We search 12 crystals that contain mercury for a minimum direct gap of 0.56 eV, within 0.10 eV. Each candidate needs its own calculation. These use GLLB-SC in GPAW 26.7.0. The crystal structures were relaxed beforehand with r2SCAN. The following table gives the known mean atomic mass of every candidate.

| candidate | structure | mean atomic mass (u) |
|---|---|---|
| Zn2BeHg3Te6 | Cm | 126 |
| BeHg2S3 | Imm2 | 84 |
| Ga2HgS4 | I-4 | 67 |
| Zn2Hg2SeS3 | P3m1 | 88 |
| Cs2HgO2 | I4/mmm | 100 |
| AlInHgTe2S2 | C2 | 95 |
| Mg3HgSe2S2 | Cm | 62 |
| CsHgF3 | cubic perovskite | 78 |
| MgCdHgS3 | P3m1 | 72 |
| Zn5HgTe6 | P3m1 | 108 |
| MgHgTeSe | R3m | 108 |
| K2Hg3Ge2S8 | C2 | 72 |

Among crystals that contain mercury, a higher mean atomic mass mostly goes with a smaller minimum direct gap. This is known from earlier results. It guides the choice of candidates.

CsHgF3 is calculated first. Its minimum direct gap is 4.49 eV.

The result is above the target. The next candidate should have a higher mean atomic mass. We take Zn2BeHg3Te6, whose mean atomic mass is 126 u. It gives 0.54 eV.

The result is close enough to the target. This crystal is the answer.